The aim here is to find the shear strain between [0001] and [1-100] at which Si3N4 (P31c) has a band gap of 4.363 eV, give or take 0.008 eV. Each run uses PBEsol in GPAW 26.7.0. Runs can be done only at 0, +1.8, +3.6 and +5.4 %, and at no other settings.

Run one is at 0 % and comes out at 4.521 eV. Run one used an extreme setting, and its value was too high. That leaves settings on one side only, and +3.6 % comes next, giving 4.436 eV. A linear estimate from the last two runs points to about +6.7 %. The closest setting we can use is +5.4 %, and it gives 4.368 eV. That falls within tolerance, which finishes the search in three runs.